## Reaching a set volume per atom in FeCoSi (P-3m1) by varying the biaxial strain in the (0001) plane

The question is which biaxial strain in the (0001) plane gives FeCoSi (P-3m1) a volume per atom of 11.32 Å³, to within 0.03 Å³. I answered it with PBE calculations in VASP. Runs are only available at -1.2, 0, +1.2 and +2.4 %.

Starting at 0 %: 10.94 Å³.

The value is too low, and since stretching a crystal usually gives it more volume, the next run uses +2.4 %. It gives 11.31 Å³.

This is within the tolerance, and the search is done.